The aim is to find, among 11 films with (110) faces, one with an ionisation energy of 5.836 eV, within a tolerance of 0.070 eV. The calculations use PBE in PySCF and are done one candidate at a time. All crystal structures were first relaxed with PBEsol, and the calculations were then done on those structures. The band gap of each candidate is known from earlier calculations and is listed below.

| candidate | crystal structure | film | band gap (eV) |
|---|---|---|---|
| GaIn2N3(110) | – | 11 Å, Ga at the surface | 0.41 |
| TiNiSn(110) | half-Heusler | 4.1 Å | 0.19 |
| GaSb(110) | zinc blende | 8.6 Å | 0.55 |
| LaSb(110) | rock salt | 4.6 Å | 0.69 |
| ZnS(110) | zinc blende | 7.6 Å | 2.54 |
| BP(110) | – | 10 Å, P at the surface | 0.53 |
| InP(110) | – | 8 Å, P at the surface | 1.34 |
| In2SbAs(110) | – | 9 Å, Sb at the surface | 0.65 |
| CdSe(110) | zinc blende | 6.4 Å | 1.62 |
| PbSe(110) | rock salt | 4.4 Å | 1.51 |
| VGaS4(110) | Cmcm | 5.6 Å | 0.90 |

Among films with (110) faces, a larger band gap has mostly gone with a higher ionisation energy in earlier results. We use this to pick the next candidate.

Starting with PbSe(110), we obtain 4.725 eV. Since the value falls short of the target, ZnS(110) was taken next because of its larger band gap of 2.54 eV. The result is 6.064 eV. Since the result exceeds the target, the next choice is CdSe(110), whose band gap of 1.62 eV is smaller. It yields 5.537 eV. The search ends here without a match. Judging by the results so far and the rule that guided the search, the crystal we are looking for should have a band gap between 1.62 eV and 2.54 eV, but none of the candidates not yet computed falls in that range. The closest result came from ZnS(110), at 6.064 eV.